I am looking for a crystal among 10 crystals that contain scandium whose band gap is 2.127 eV, give or take 0.100 eV. Each candidate is calculated separately with PBE in VASP 6.6.1. The candidates and their formation energies, taken from earlier calculations, are listed below.

| candidate | structure | formation energy (eV/atom) |
|---|---|---|
| YbScSb4 | Amm2 | -0.5345 |
| Y2ScTaO7 | Cmmm | -3.2530 |
| GdScO3 | P3m1 | -3.4009 |
| ScPdC2 | P4/nmm | -0.1275 |
| MgSc2SiO6 | P-6m2 | -2.9339 |
| YScInN3 | Cmcm | -1.0626 |
| YSc4N5 | Immm | -1.8395 |
| Sc3GaC | Pm-3m | -0.6970 |
| Sc2TiS4Cl2 | I4/mmm | -1.4982 |
| ScGaN2 | Pmc2_1 | -1.0121 |

Earlier results for crystals that contain scandium show that those with a higher formation energy mostly have a smaller band gap. This relation guides the choice among the candidates. First run: GdScO3, giving 3.159 eV. The value lies above the target, which points to a higher formation energy. The next candidate is MgSc2SiO6, with -2.9339 eV/atom, and it yields 2.115 eV. This crystal meets the criterion, so I stopped after two runs.